This search looks for the strain along [010] under uniaxial stress at which the density of Ga4AsP3 (Cm) equals 4.343 g/cm³ within 0.007 g/cm³. Each run is a PBE calculation in VASP. Only the following settings can be used for a run: -3, -1.5, 0, +1.5 and +3 %.

At 0 %, the first calculation yields 4.308 g/cm³. So far the result has been too low. Stretching a crystal usually lowers its density, which is why I chose −1.5 % for the next run. The result was 4.345 g/cm³. The search is complete after two runs, as the result falls within the tolerance. Exactly 4.343 g/cm³ would lie at about −1.42 %, interpolated between the runs.